Our aim is to find the strain along [0001] under uniaxial stress at which MgCd2Ag4Sn (R-3m) has a mean nearest-neighbour distance of 2.8691 Å, within 0.0010 Å. To this end we carry out a series of MACE-MPA-0 calculations in MACE 0.3.16. The only settings at which we can run the calculation are -1.5, -1, -0.5 and 0 %.

At −1.5 %, the first calculation gives a value of 2.8591 Å.

We know that stretching a crystal usually moves its atoms apart. With the current value too low, this points us toward −1 %, and the run there gives 2.8694 Å.

That falls within the tolerance, so no further runs are needed, and the search is complete after two runs.